This search looks for the pressure that gives In2PN (P3m1) a lattice parameter a of 3.82 Å ± 0.01 Å. The runs are made with PBEsol in VASP 6.6.1. The available settings are limited to 0, 1, 2 and 3 GPa.

The search starts at 1 GPa. The result is 3.80 Å. So far the value is too low. It is known that pressure usually shortens the lattice parameters. This points to 0 GPa as the next setting. The result is 3.82 Å. This is within the tolerance. The search ends.